Among 11 crystals of space group C2/m, the task is to identify a crystal whose transverse speed of sound equals 1.5 km/s within 0.1 km/s. Each candidate in turn is calculated with MACE-MPA-0 in MACE.

Each candidate's mean atomic mass is known from the outset and is listed below.

```
candidate   mean atomic mass (u)
TaNbC2                     74.47
GaInO3                     46.51
Zr5CN4                     52.42
Hf3NbO8                    63.03
Ta5WN6                     97.72
WMo3                      117.92
Si5Ge                      35.51
TiPtSn2Se8                 92.68
Ti2NbVN4                   36.95
Ta3Nb4C7                   71.33
CuAu5Sn6                  146.72
```

Among crystals of space group C2/m, earlier results show that those with a higher mean atomic mass mostly have a lower transverse speed of sound. This trend guided the choice of candidates.

Starting with GaInO3, the calculated transverse speed of sound is 3.0 km/s.

This is too high, so a crystal with a higher mean atomic mass is tried next: TiPtSn2Se8, whose mean atomic mass is 92.68 u. It gives 1.5 km/s.

This crystal therefore meets the target of 1.5 km/s, and no further candidates need to be examined.